The question is at which strain along [001] under uniaxial stress the minimum direct gap of SrZrTiPbO6 (P4mm) reaches 4.109 eV, within 0.004 eV, and GLLB-SC calculations in GPAW are used to find it. The crystal structures were relaxed beforehand with PBEsol. The choice is restricted to -3, -1.5, 0, +1.5 and +3 %, since those are the only settings at which runs can be made.

The search begins at 0 %, which gives 4.141 eV. The value is above the target. With only one run there is no way to know which direction helps, so a second calculation at −1.5 % follows and yields 4.128 eV. From a straight line through the last two runs, the target should be met at around −3.7 %. The closest setting is −3 %, and it gives 4.112 eV. This is close enough to 4.109 eV: −3 % gives 4.112 eV, found in three runs.